We want to find the share of Mo replaced by Cr at which the lattice parameter a of WMoN2 (R3) reaches 4.808 Å, within 0.005 Å. To answer this, we run PET-OMat-S calculations in UPET 0.3.1. For this question, results are available only for 0, 33.3, 66.7 and 100 %.

The first run, at 0 %, gives 4.911 Å.

Too high at the first, end-of-range setting. That leaves settings on one side only. The next, 66.7 %, gives 4.842 Å.

By a linear estimate through the last two runs, the target lies near 100 %. The run at 100 %, the nearest available setting, gives 4.809 Å.

This is within the tolerance, so the search ends here.